The aim was a uniaxial stress of 2.047 GPa for GaP (zinc blende), to within 0.300 GPa, by adjusting the strain along [111] under uniaxial stress. The calculations used PBE in Quantum ESPRESSO. It should be said that the calculations are restricted to -2, -1, +1 and +2 %.

At +2 %, the calculation gives 2.910 GPa.
At this point the result is too high. It is known that more stretching needs more tensile stress, so the search moves to -1 %. This gives -1.512 GPa.
Linearly, the target would be reached at about +1.4 %. The nearest setting available is +1 %, and it yields 1.473 GPa.
Between +1 % and +2 %, two adjacent settings, the result passes the target of 2.047 GPa, but neither lies within the tolerance. The search therefore concludes without a match. The nearest result is that of +1 %, at 1.473 GPa, and a straight line between the two results suggests the target would be reached at approximately +1.4 %.

Below is a summary of every run mentioned above, listed in the order in which it was made.

```
strain (%)  uniaxial stress (GPa)
2                           2.910
-1                         -1.512
1                           1.473
```